Selection of crystals that contain aluminium by transverse speed of sound

For 10 crystals that contain aluminium, the transverse speed of sound is calculated successively with PBEsol in VASP 6.6.1 until one is found with a value of 3.7 km/s, within 0.1 km/s.

The mean atomic mass of each candidate is already known and is listed in the following table.

| candidate | structure | mean atomic mass (u) |
|---|---|---|
| AlAgTe2 | P-4m2 | 97.5 |
| Al3GaSb4 | Pm | 79.7 |
| AlGa2InO6 | P-3m1 | 37.7 |
| AlNi | C2/m | 42.8 |
| Al3Cu | R-3m | 36.1 |
| Al2GaAs3 | P3m1 | 58.1 |
| Al2CO | P-4m2 | 20.5 |
| Al4Sb3As | P-4m2 | 68.5 |
| Al4CoOs3 | Im-3m | 92.2 |
| LiAlSi | P4/nmm | 20.7 |

Earlier results for crystals that contain aluminium show that those with a higher mean atomic mass mostly have a lower transverse speed of sound, and this tendency guides the choice of candidates.

1. The first candidate is Al2CO, and its transverse speed of sound comes out at 5.5 km/s.
2. Since the value exceeds the target, the search turns to a crystal with a higher mean atomic mass, namely Al4Sb3As (68.5 u). The result is 2.7 km/s.
3. The last two results, taken along a straight line, suggest a mean atomic mass near 51.4 u. Among those not yet calculated, Al2GaAs3 comes closest at 58.1 u. Its result is 3.1 km/s.
4. A linear estimate based on the last two calculations gives a mean atomic mass of approximately 42.5 u. The search continues with AlNi, whose mean atomic mass of 42.8 u is the nearest available, and obtains 3.6 km/s.

Accordingly, this is the crystal sought, and no further candidates need to be examined.